We determine the biaxial strain in the (100) plane for which the mean nearest-neighbour distance of ZrHf3S8 (C2/m) equals 2.5610 Å within 0.0020 Å, and we do so by running PET-OMat-S+D3(BJ) calculations in UPET. We can only run the calculations at -1.5, 0, +1.5 and +3 %.

The first run, at +1.5 %, gives 2.5499 Å.

The current value is too low, and stretching a crystal usually moves its atoms apart. The next setting is therefore +3 %. It returns 2.5614 Å.

The result falls within the tolerance, so no further run is needed.